We look among 12 crystals that contain tin for one whose formation energy equals -1.9041 eV/atom to within 0.1000 eV/atom. Each candidate in turn receives a PBE calculation in the unnamed code. For each candidate, the volume per atom is already known from previous calculations. The table collects these values.

```
candidate            volume per atom (Å³)
Ag2SnF6 (P-31m)                    16.347
BaSr2Zr2SnO9 (Cmmm)                14.499
Si2GeSnO8 (Cmmm)                    9.530
AgPtSnSb (Pmn2_1)                  21.687
Si4Ge3Sn (Fmm2)                    23.294
SnP (rock salt)                    21.854
GaAg2Sn (P-6m2)                    20.457
Sr2HfSnO6 (Fm-3m)                  14.051
Cd3Ni2AgPtSn3 (Pm)                 19.958
AlCu3Ag3Sn (Pm)                    16.079
SnPb7 (Pmm2)                       43.093
Hf2Sn2PI (P4mm)                    22.823
```

The choice of candidates draws on earlier results for crystals that contain tin: within this group, a higher formation energy mostly accompanies a larger volume per atom.

The search starts with SnPb7. Its formation energy is 0.2278 eV/atom.

Too high a value calls for a smaller volume per atom. With 23.294 Å³, Si4Ge3Sn fits, and its calculation yields 0.0612 eV/atom.

This result is too high, so we turn to a crystal with a smaller volume per atom: Si2GeSnO8, whose volume per atom is 9.530 Å³. It gives -1.9955 eV/atom.

The result meets the target of -1.9041 eV/atom, so this crystal is the one sought.